We search 10 aluminium-doped crystals that contain fluorine for a change in volume per atom of -1.3 %, within 0.1 %, calculating one candidate after another with PET-OMat-S in UPET 0.3.1. The table shows the distance to the site's neighbours of every candidate, taken from earlier calculations.

```
candidate  crystal structure                      defect  mean distance to neighbours (Å)
KMgF3       cubic perovskite  Al-doped, cell of 35 atoms                             1.86
CaZnF4                  Cmmm  Al-doped, cell of 24 atoms                             1.86
KAgGeF6                F-43m  Al-doped, cell of 36 atoms                             1.85
CsMnF3      cubic perovskite  Al-doped, cell of 30 atoms                             1.88
MgF2                P4_2/mnm  Al-doped, cell of 24 atoms                             1.91
RbZnF3      cubic perovskite  Al-doped, cell of 40 atoms                             1.86
LuSc2F9                 Cmmm  Al-doped, cell of 24 atoms                             1.86
CoF2                P4_2/mnm  Al-doped, cell of 24 atoms                             1.86
KNiF3       cubic perovskite  Al-doped, cell of 30 atoms                             1.85
NiF2                  rutile  Al-doped, cell of 24 atoms                             1.85
```

The choice follows a trend seen for aluminium-doped crystals that contain fluorine. Earlier results show that a larger distance to the site's neighbours mostly comes with a larger change in volume per atom.

First up is Al-doped CoF2, which gives -1.9 %.

The result falls short, so we pick Al-doped CsMnF3, whose distance to the site's neighbours is larger at 1.88 Å. We get -1.3 %.

That matches the target -1.3 % within the tolerance, so this is the crystal we wanted.